### Screening of films that contain mercury for a chosen ionisation energy

One at a time, 12 films that contain mercury are calculated with PBEsol in GPAW 26.7.0 until one gives an ionisation energy of 5.050 eV within 0.020 eV.

Previously calculated values of the mean nearest-neighbour distance for all candidates are collected in the table that follows.

```
candidate         crystal structure                     film  mean nearest-neighbour distance (Å)
HgTe(10-10)                wurtzite                    4.0 Å                               2.7520
ZnCdHgTe3(11-20)               P3m1                    9.0 Å                               2.6778
Cd2HgTeS2(11-20)               P3m1                    6.4 Å                               2.5338
CdHg2Te2Se(010)                   –  14 Å, Se at the surface                               2.7108
Cd5HgTe3Se3(010)                 Cm                   13.4 Å                               2.6467
ZnHgSe2(10-10)               P6_3mc                    7.2 Å                               2.4484
MgHgSe2(11-20)                  R3m                    6.4 Å                               2.5519
Zn2HgSe3(100)                  Imm2                    8.2 Å                               2.4318
HgSnN2(11-20)                  P3m1                    7.1 Å                               2.0734
Hg2TeS(11-20)                  P3m1                    4.4 Å                               2.5239
Hg2SeS(11-20)                  P3m1                    8.5 Å                               2.5246
CdHgTeS(11-20)                 P3m1                    8.7 Å                               2.5631
```

Within films that contain mercury, previous results link a larger mean nearest-neighbour distance mostly to a lower ionisation energy. The next candidate is chosen with this in mind. The calculation for ZnCdHgTe3(11-20) comes first and returns 5.134 eV. Since the value is too high, HgTe(10-10) is tried next, having a larger mean nearest-neighbour distance of 2.7520 Å. It yields 5.039 eV. This identifies the crystal sought, which concludes the search.